## Finding the biaxial strain in the (110) plane that gives Fe2CoAu (P4/mmm) the wanted density

This search looks for the biaxial strain in the (110) plane at which the density of Fe2CoAu (P4/mmm) hits 11.553 g/cm³ to within 0.040 g/cm³, using PBE as implemented in VASP 6.6.1. Runs are possible only at -4.5, -3, -1.5 and 0 %.

Starting point: 0 %, which gives 11.436 g/cm³. Our last value was too low, and since stretching a crystal usually lowers its density, we know where to look next. The run at -1.5 % gives 11.659 g/cm³. The search ends without a match. The target of 11.553 g/cm³ lies between the results for -1.5 % and 0 %, which are neighbouring settings, but neither result is within the tolerance. The closer one is -1.5 %, with 11.659 g/cm³. A straight line between the two results reaches the target at about -0.8 %.